# Search over share of Cd replaced by Mg for a wanted band gap of CdSe (zinc blende)

Here the share of Cd replaced by Mg is varied until the calculated band gap of CdSe (zinc blende) lies within 0.10 eV of 2.04 eV. All runs use HSE06 in VASP. Runs are possible only at the following settings: 0, 25, 50, 75 and 100 %.

A first calculation at 100 % yields 3.61 eV.

With the starting setting at the edge of what is available and its result above the target, the search can only proceed in one direction. It moves to 75 %, where the calculation returns 2.99 eV.

Following a straight line through the previous two runs, the target should lie near 37 %. The nearest setting that can be used is 25 %, and it yields 2.00 eV.

The result is within the tolerance, so the workflow accepts it and stops the search.